Calculations with PBEsol in GPAW are used to identify which of 11 films that contain sodium has an ionisation energy of 3.6 eV, to within 0.2 eV. They are done one candidate at a time. Structural relaxation was carried out beforehand, with r2SCAN. Values of the band gap from earlier calculations are available for all candidates and are listed below.

```
candidate       crystal structure    film  band gap (eV)
Na3BiO4(010)                 P2/c  13.4 Å          0.987
NaInSe2(11-20)               R-3m   9.9 Å          0.901
NaI(001)                rock salt  12.8 Å          3.676
NaLuSeS(110)               I4_1md  11.9 Å          2.080
NaYS2(11-20)                 R-3m   9.8 Å          1.753
NaBiF6(001)                 Fm-3m   8.6 Å          2.980
NaNO2(100)                   Imm2   3.5 Å          2.853
NaMoO3F(010)               P2_1/m   7.4 Å          2.976
Na3Sb(0001)              P6_3/mmc   9.5 Å          0.598
NaReO4(001)                I4_1/a   8.7 Å          3.529
Na2Se(110)           antifluorite   4.8 Å          2.163
```

In earlier results for films that contain sodium, the band gap and the ionisation energy mostly rise together: a larger band gap goes with a higher ionisation energy. This is used to select the next candidate.

Starting with NaBiF6(001), the ionisation energy is found to be 9.7 eV.

Since the value lies above the target, Na3Sb(0001) follows, with its smaller band gap of 0.598 eV. It yields 2.8 eV.

A straight line through the last two results puts the target at a band gap of about 0.874 eV. Of the remaining candidates, NaInSe2(11-20) comes nearest (0.901 eV), and it gives 4.9 eV.

After three runs, the search ends without a match. The results so far, together with the rule that guided the search, place the wanted crystal at a band gap between 0.598 eV and 0.901 eV, yet none of the remaining candidates falls within that interval. The closest result was obtained for Na3Sb(0001), at 2.8 eV.